Picking a crystal by its band gap: a look at crystals that contain zinc

Among 15 crystals that contain zinc, we calculate the band gap of one candidate at a time with PBEsol in VASP 6.6.1, looking for one within 0.1 eV of 2.3 eV. Earlier calculations already give the formation energy of each candidate, as listed below.

```
candidate     structure  formation energy (eV/atom)
Mg3ZnSO3           Amm2                     -1.9708
ZnCoPb2Se4       P4/mmm                     -0.1082
MgZn2SeS2         I-4m2                     -0.9518
Zn3CdO4            Imm2                     -1.2820
Zn3Bi2S2Cl8        C2/m                     -0.8936
MgZn5Se6             R3                     -0.7473
Na3Li3ZnGa2          Cm                     -0.0332
Mg3ZnO4           P-6m2                     -2.4282
ZnAl3        Cu3Au type                      0.0197
ZnCd2S3            Imm2                     -0.6755
HfZn2Ge          P4/mmm                     -0.3416
ZnSiBiSb     I2_12_12_1                      0.1555
MgZn3F8            Immm                     -2.6161
Hf2ZnHgO6            R3                     -2.4556
MgZnTl2H6         Fm-3m                      0.1537
```

Previous results give us a rule of thumb for crystals that contain zinc. When their formation energy is higher, their band gap is mostly smaller, and this guides the choice. Mg3ZnSO3 goes first, and its band gap comes out at 1.1 eV. The value lies below the target. A crystal with a lower formation energy should help, so MgZn3F8 (-2.6161 eV/atom) is next, giving 3.9 eV. On a straight line through the last two results, the target falls at a formation energy of about -2.2474 eV/atom. So we try Mg3ZnO4, the closest one left at -2.4282 eV/atom, and get 2.3 eV. With this result, the search is over: this is the crystal we wanted, found after three runs.